# A survey of crystals of space group R-3c for a prescribed lattice thermal conductivity at 300 K

The search covers 8 crystals of space group R-3c, of which one with a lattice thermal conductivity at 300 K of 6.14 W/(m K), to within 1.00 W/(m K), is required. Each candidate is calculated individually with PBEsol in VASP 6.6.1.

The table below lists the transverse speed of sound of each candidate, taken from earlier calculations.

| candidate | transverse speed of sound (km/s) |
|---|---|
| InBO3 | 3.62 |
| ScBS3 | 3.50 |
| LuBO3 | 3.09 |
| TeO3 | 4.01 |
| Al2S3 | 4.38 |
| Al2O3 | 6.25 |
| Al2Se3 | 2.96 |
| CaCO3 | 3.46 |

Earlier results for crystals of space group R-3c show that those with a higher transverse speed of sound mostly have a higher lattice thermal conductivity at 300 K, and this guides the choice of candidates.

1. The first calculation, for Al2O3, gives a lattice thermal conductivity at 300 K of 34.70 W/(m K).
2. Being too high, this value points to a crystal with a lower transverse speed of sound. Al2S3, with 4.38 km/s, is calculated next and gives 11.21 W/(m K).
3. A straight line through the last two results places the target at a transverse speed of sound of about 3.98 km/s. Of the remaining candidates, TeO3 comes closest, with 4.01 km/s, and gives 49.06 W/(m K).
4. For TeO3, the value departs from the target rather than approaching it. This shows that the transverse speed of sound is not all that matters, and further candidates are considered. Being too high, this value points to a crystal with a lower transverse speed of sound. Al2Se3, with 2.96 km/s, is calculated next and gives 6.02 W/(m K).

This crystal is therefore the one sought, and the search ends.